Target: a minimum optical phonon frequency of 68 cm⁻¹, within 3 cm⁻¹. Candidates: 9 crystals of space group Pmc2_1. Method: PET-OMAD-S in UPET, one candidate per run.

Values of mean nearest-neighbour distance for each candidate, from earlier calculations, are listed below.

```
candidate	mean nearest-neighbour distance (Å)
WSnO5	1.85
TaPt2Si	2.52
VPt2Si3	2.43
AlGaPN	2.05
ZrTaSi2	2.54
CuAgAs2S2	2.30
ZrNbSi2	2.55
TiPt2Si	2.49
ZrVSi2	2.49
```

In earlier results for crystals of space group Pmc2_1, mean nearest-neighbour distance and minimum optical phonon frequency mostly increase together. Candidates are chosen accordingly.

ZrTaSi2 is calculated first and gives 112 cm⁻¹.

The result exceeds the target. The next candidate has a smaller mean nearest-neighbour distance: CuAgAs2S2 (2.30 Å), which gives 29 cm⁻¹.

A straight line through the last two results puts the target at a mean nearest-neighbour distance of about 2.41 Å. Of the remaining candidates, VPt2Si3 comes nearest (2.43 Å), and it gives 60 cm⁻¹.

Too low. Moving to a larger mean nearest-neighbour distance, the next run is TiPt2Si (mean nearest-neighbour distance 2.49 Å), with a result of 68 cm⁻¹.

This is the required crystal. The search is complete after four runs.